Reaching a target lattice parameter b in Sc5GaN6 (C2/m) by varying the share of Sc replaced by Al

Goal: a lattice parameter b of 3.085 Å for Sc5GaN6 (C2/m), within 0.010 Å, by choosing the share of Sc replaced by Al. Method: PET-OMAD-S, run in UPET 0.3.1. Only the settings 0, 20, 60, 80 and 100 % are open to us.

We begin at 0 %. The result is 3.132 Å.
The search starts at the edge of the range of settings. That first value is already too high. So every remaining candidate lies on one side. Next comes 20 %. The result is 3.090 Å.
The result is close enough to 3.085 Å. The search is complete after two runs.